### How the strain along a shortest lattice vector under uniaxial stress sets the maximum zone-centre phonon frequency without LO shift of SnS2 (single layer)

The question is simple: for which strain along a shortest lattice vector under uniaxial stress does the maximum zone-centre phonon frequency without LO shift of SnS2 (single layer) come to 351.73 cm⁻¹, within a margin of 0.50 cm⁻¹? Calculations with PBEsol in GPAW 26.7.0 supply the answer. Any answer has to come from a short list, since runs are available at 0, +1, +2 and +4 % and nowhere in between.

The opening run is made at 0 % and returns 357.03 cm⁻¹.

The search began at an extreme setting, and the result came out too high. That leaves settings on one side only. Trying +2 % next gives 351.97 cm⁻¹.

This falls within the tolerance of the target, and the search ends after two runs.